### Finding the pressure that gives Cu3Pt (Cu3Au type) a chosen elastic constant C11

The goal here is to find the pressure at which Cu3Pt (Cu3Au type) has an elastic constant C11 of 235 GPa, within 1 GPa. We answer this with PET-OMAD-S, using UPET. The runs can only be made at the following settings: 0, 1.5, 3 and 4.5 GPa.

As a starting point, we take 0 GPa. The result is 227 GPa. The first run was made at an extreme setting, and the result was below the target. This leaves settings on one side only. We therefore try 3 GPa next and obtain 238 GPa.

A straight line through the last two runs reaches the target at about 2.2 GPa. The nearest available setting is 1.5 GPa, which gives 233 GPa. No available setting meets the tolerance. The neighbouring settings 1.5 GPa and 3 GPa give results on either side of 235 GPa, and of these 1.5 GPa comes closest with 233 GPa. Interpolating linearly between them, the target would be reached at about 2.1 GPa.